The density of AlCoCu2 (P-3m1) depends on the strain along [0001] under uniaxial stress. The setting at which it reaches 6.99 g/cm³, within 0.01 g/cm³, is located here by calculations with PBE in VASP. The available settings are restricted to -0.75, 0, +0.75 and +1.5 %, and no intermediate values can be computed.

The first run, at 0 %, gives 7.05 g/cm³. At this stage the result is too high. It is known that stretching a crystal usually lowers its density, and the search therefore moves to +0.75 %, where the value is 7.02 g/cm³.

A linear estimate from the last two results places the target near +1.50 %. The run is therefore made at +1.5 %, the closest setting available, and yields 6.99 g/cm³. It agrees with the target of 6.99 g/cm³ within the tolerance, which concludes the search.